This search covers 10 crystals of two elements. The target is a minimum direct gap of 1.361 eV, within 0.100 eV. We run r2SCAN+D3(BJ) in GPAW for one candidate at a time. Structure relaxation was a separate step. It used another method, PBE+D3(BJ). We already know the mean atomic mass of all candidates. The table gives it.

```
candidate    structure  mean atomic mass (u)
SnCl4             P2/c                 52.10
GaN        zinc blende                 41.87
SiS2             I-42d                 30.74
GeC             P6_3mc                 42.32
GaTe               R3m                 98.66
Bi2S3             C2/m                102.83
GeO2            rutile                 34.88
Bi2Se3            R-3m                130.97
Bi2Te3            R-3m                160.15
BaSe2           I4/mmm                 98.42
```

We use a trend from earlier results. In crystals of two elements, a higher mean atomic mass usually comes with a smaller minimum direct gap. The first candidate is GeO2. The calculation gives 1.968 eV. The result is too high. Next comes a crystal with a higher mean atomic mass. We take SnCl4 (52.10 u) and get 2.739 eV. The result for SnCl4 moved away from the target. This goes against the rule of thumb. So the mean atomic mass is not all that counts. We continue the search. Since the result is above the target, I moved to a higher mean atomic mass and took Bi2S3 (102.83 u), which gave 1.404 eV. This value is close enough to 1.361 eV. We have found our crystal.